For H10C14SNO (P2_1/c), runs with rVV10 in the unnamed code search for the pressure that brings the lattice parameter c to 17.112 Å, within 0.040 Å. Sampling is restricted to 0, 0.5, 1, 1.5 and 2 GPa, with nothing in between.

A first calculation at 1.5 GPa returns 16.740 Å.

So far the result is too low. Because pressure usually shortens the lattice parameters, the search turns to 0.5 GPa. The run there gives 17.105 Å. The target of 17.112 Å is met within the tolerance, and the search is complete after two runs.